Which of 11 mercury-doped crystals has a substitution energy of 3.17 eV, within 0.20 eV? The substitution energy is calculated with r2SCAN in VASP, one candidate at a time. Candidates and their distance to the site's neighbours, known from earlier calculations:

```
candidate,crystal structure,defect,mean distance to neighbours (Å)
CdO,rock salt,"Hg-doped, cell of 32 atoms",2.418
TiAl6Mo,P4/mmm,"Hg-doped, cell of 32 atoms",2.831
ScAlN2,R-3m,"Hg-doped, cell of 32 atoms",2.278
Ga2Au,antifluorite,"Hg-doped, cell of 24 atoms",2.776
NbAlRu2,Heusler,"Hg-doped, cell of 32 atoms",2.760
ScGaCu2O4,P-3m1,"Hg-doped, cell of 32 atoms",2.291
Nb3In,Pm-3n,"Hg-doped, cell of 32 atoms",2.971
In4Sb3As,P-43m,"Hg-doped, cell of 32 atoms",2.769
Na3BiO4,P2/c,"Hg-doped, cell of 32 atoms",2.435
Sr2InPd2,C2/c,"Hg-doped, cell of 30 atoms",2.861
InAgO2,R-3m,"Hg-doped, cell of 28 atoms",2.355
```

The choice is guided by earlier results for mercury-doped crystals: where the distance to the site's neighbours is larger, the substitution energy is mostly lower.

First: Hg-doped InAgO2, with a substitution energy of 4.82 eV.

The result exceeds the target, so the search moves to a larger distance to the site's neighbours: Hg-doped Na3BiO4 (2.435 Å) yields 3.14 eV.

The result for Hg-doped Na3BiO4, 3.14 eV, is within tolerance. In all, two runs.